The aim is to find the biaxial strain in the (111) plane at which BaZrO3 (cubic perovskite) has an in-plane stress of 5.385 GPa, to within 0.500 GPa. The runs use MACE-MPA-0 in MACE. We can only run the calculations at -2, -1, +1 and +2 %.

At −2 %, the first result is −5.712 GPa.

The value so far is too low. Since more stretching needs more tensile stress, we move to −1 %, which gives −2.786 GPa.

A linear estimate based on the last two runs gives +1.8 %. Next is +2 %, the closest available setting, with a result of 5.184 GPa.

The value lies within the tolerance of the target, so no further runs are needed.